**Which of the crystals that contain arsenic comes closest to the target band gap**

Which of 13 crystals that contain arsenic has a band gap of 0.503 eV, within 0.050 eV? To answer this, we calculated the band gap of the candidates one at a time, with SCAN in VASP 6.6.1. The structures used here were relaxed beforehand with r2SCAN. We started from the known mean atomic mass of all candidates, given in the table below.

```
candidate           mean atomic mass (u)
Cd3As2 (Pn-3m)                      97.4
Al8Sb3As3P2 (P3m1)                  54.2
Al3Sb2As (Cc)                       66.6
AlIn5As3P3 (P3m1)                   76.6
Al2In4Sb3As3 (Cm)                   91.9
TaNbWMoAs8 (Cm)                     96.1
SnAs2H5CI3 (Amm2)                   55.5
GaIn4As5 (Imm2)                     90.4
ZrCuSiAs (P4/nmm)                   64.4
AlB4As2P3 (R3m)                     31.3
Hg2GeSnAs2P2 (C2)                  100.5
Al4CdAs4Te (R3m)                    64.8
Ca4BiAsO (Cmcm)                     65.7
```

Within crystals that contain arsenic, earlier results show the mean atomic mass and the band gap moving in opposite directions for the most part, with a higher mean atomic mass mostly meaning a smaller band gap, and this informed the order of the search.

Our starting point was ZrCuSiAs, for which the calculation gave 0.000 eV.

That was lower than wanted, so the search continued with Al8Sb3As3P2, which has a lower mean atomic mass at 54.2 u. Its result was 0.516 eV.

That matches the target of 0.503 eV, and the search was complete.